We search for the biaxial strain in the (0001) plane that gives ScGe2SbTe5 (P3m1) an in-plane stress of −1.9 GPa within 0.2 GPa. The in-plane stress is calculated with LDA in VASP 6.6.1. Only the settings -2, -1, +1 and +2 % are available for calculation.

A first calculation at +2 % gives 1.7 GPa. The search has so far given a value that is too high. We used the fact that more stretching needs more tensile stress to choose the next setting. That setting is +1 %. The result is 0.9 GPa.

The last two runs, joined by a straight line, point to about −2.5 %. The closest available setting, −2 %, gives −1.9 GPa. The target is met within the tolerance. The search ends with this run.

The table below summarizes the runs described above in their original sequence.

```
strain (%)  in-plane stress (GPa)
2                             1.7
1                             0.9
−2                           −1.9
```